## Search over pressure for a target volume per atom in TiNbW2C4 (Pmm2)

Calculations with r2SCAN in VASP were used to determine at which pressure the volume per atom of TiNbW2C4 (Pmm2) comes to 10.67 Å³, within 0.02 Å³. Runs are available at 0, 5, 10 and 15 GPa and at no other settings, which means the setting in question can only be one of these.

Starting at 0 GPa, the calculation gives 10.84 Å³. It is known that pressure lowers the volume per atom. With the current value too high, this pointed the search toward 10 GPa, and the run there gave 10.51 Å³. Drawing a straight line through the two most recent points puts the target at roughly 5.2 GPa, and the run at 5 GPa, the nearest available setting, yields 10.67 Å³. That is close enough to 10.67 Å³ to fall within the tolerance, and no further runs were needed.

For reference, the runs discussed so far are listed below in chronological order.

```
pressure (GPa)  volume per atom (Å³)
0                              10.84
10                             10.51
5                              10.67
```